Picking one of the crystals that contain molybdenum by its minimum direct gap

This page tracks a search through 8 crystals that contain molybdenum for a minimum direct gap of 1.8 eV within 0.1 eV, with each candidate calculated separately in VASP at the rSCAN level. The crystal structures used here had been relaxed beforehand with rev-vdW-DF2.

The following table lists the mean atomic mass of all candidates, which is already available.

\begin{tabular}{lr}
\hline
candidate & mean atomic mass (u) \\
\hline
WMoSe4 (P-6m2) & 99 \\
WMoTe3Se (P3m1) & 124 \\
Mo2Te3Se (P3m1) & 109 \\
MoTeSe (P6\_3mc) & 101 \\
MoS2 (P6\_3/mmc) & 53 \\
MoTeSe (P-3m1) & 101 \\
Mo2TeSe2S (P3m1) & 85 \\
WMo3Te8 (P-6m2) & 124 \\
\hline
\end{tabular}

Since earlier results for crystals that contain molybdenum show that those with a higher mean atomic mass mostly have a smaller minimum direct gap, we let the mean atomic mass guide which candidate comes next. Starting with WMo3Te8, the minimum direct gap is 1.0 eV. Because the result is too low, we choose Mo2TeSe2S next, whose mean atomic mass of 85 u is lower. Its value is 0.8 eV. The value for Mo2TeSe2S moved against the expected direction, so the mean atomic mass is not all that counts here. We proceed with the remaining candidates. Because the result is too low, we choose MoS2 next, whose mean atomic mass of 53 u is lower. Its value is 1.8 eV. Since the result agrees with the target value, 1.8 eV, within the tolerance, this is the crystal we wanted.